This search goes through 13 crystals of four elements to find one with a density of 2.59 g/cm³ within 0.30 g/cm³. The calculations use MACE-MPA-0 in MACE 0.3.16, one crystal at a time. To guide the choice, the table below gives the known mean atomic mass of every candidate.

| candidate | mean atomic mass (u) |
|---|---|
| AlGaCu2O4 (P-3m1) | 35.97 |
| ZnPb2Se2S (I-4m2) | 111.63 |
| SrTa2PbO6 (P4/mmm) | 75.27 |
| AlGaSbP3 (Imm2) | 51.90 |
| Ti4FeCuIr2 (R-3m) | 86.91 |
| Hf2SiGeO8 (C2/m) | 48.81 |
| Al3B3AsP5 (Pmm2) | 28.60 |
| YGa2InO6 (P-3m1) | 43.92 |
| BPSO3 (P1) | 20.31 |
| Ta2Mo2CN3 (P3m1) | 75.98 |
| MnFeCoNi (P2/m) | 57.10 |
| ScTaSbP (P6_3mc) | 94.66 |
| Hf2Cd3SnO9 (P3m1) | 63.79 |

Since earlier results for crystals of four elements show that a higher mean atomic mass mostly goes with a higher density, the mean atomic mass serves as a guide in this search.

1. The first candidate is AlGaSbP3, and its density comes out as 3.70 g/cm³.
2. Since the value is too high, the next candidate is YGa2InO6, with a lower mean atomic mass of 43.92 u. Its result is 5.89 g/cm³.
3. Against expectation, the result for YGa2InO6 is further off. The mean atomic mass is only a rough guide, and the search proceeds. To bring the value down, we go to a lower mean atomic mass. The candidate BPSO3, at 20.31 u, gives 2.53 g/cm³.

The search is complete after three runs, with this crystal as the result.